We looked for a band gap of 1.818 eV, within 0.200 eV, among 13 crystals that contain oxygen. One candidate at a time was calculated with PBEsol+D3(BJ) in GPAW 26.7.0. Structural relaxation was carried out earlier with a separate method, r2SCAN+D3(BJ). The table below gives the known mean atomic mass for each candidate.

\begin{tabular}{lrr}
\hline
candidate & structure & mean atomic mass (u) \\
\hline
CuH4Cl2O2 & Pmna & 18.94 \\
Al2CdSnO6 & P-3m1 & 38.11 \\
TeH2O4 & P2\_12\_12\_1 & 27.66 \\
CuSiO3 & Pmma & 27.93 \\
CdSn5O6 & Pm & 66.83 \\
AsPO4 & Pnma & 28.32 \\
ZnGa2SiO6 & P-6m2 & 32.89 \\
P3H5O10 & P-1 & 14.33 \\
MgSn5O6 & P4mm & 59.49 \\
As2PH5O10 & P-1 & 19.21 \\
In2CdSnO6 & P-3m1 & 55.68 \\
Ge3Sb2O9 & P6\_3/m & 43.24 \\
H2SO3 & P1 & 13.68 \\
\hline
\end{tabular}

Earlier results for crystals that contain oxygen show that those with a higher mean atomic mass mostly have a smaller band gap. This trend guides the choice of candidates.

1. The first candidate was As2PH5O10, with a band gap of 3.911 eV.
2. To lower the result, the next candidate needed a higher mean atomic mass. ZnGa2SiO6, with 32.89 u, gave 0.000 eV.
3. From the last two results, a linear estimate puts the target at a mean atomic mass of roughly 26.53 u. Among those left, TeH2O4 is nearest with 27.66 u. It yielded 1.684 eV.

It is therefore the crystal that was looked for. The search required three runs.